Problem: find the biaxial strain in the (0001) plane for which the mean nearest-neighbour distance of WMoSiC (P3m1) is 2.2831 Å, within 0.0010 Å. Method: calculations with PBE, carried out in CP2K 2026.2. Runs are possible at -2, -1, 0, +1 and +2 % and at no other setting.

The search begins with a run at 0 %, which gives 2.2909 Å.

The value so far is too high. Since stretching a crystal usually moves its atoms apart, the next setting to try is -1 %, which gives 2.2835 Å.

This meets the target of 2.2831 Å within the tolerance, and the search ends.